I want to find the biaxial strain in its plane at which MnBi2Te4 (single layer) has an ionisation energy of 4.85 eV, within 0.01 eV. For this, I run RPBE calculations in GPAW. The crystal structures were relaxed beforehand with PBE. The set of settings I can compute is fixed to 0, +1, +2 and +3 %, and no other setting can be checked.

The first run, at 0 %, gives 4.71 eV. Because the starting setting was already at the edge of the range and its result was too low, the search can only move in one direction. I take +1 % and obtain 4.78 eV. The linear estimate from the last two runs is about +2.0 %. The closest setting is +2 %. It gives 4.85 eV. That meets the target of 4.85 eV within the tolerance, and the search ends after three runs.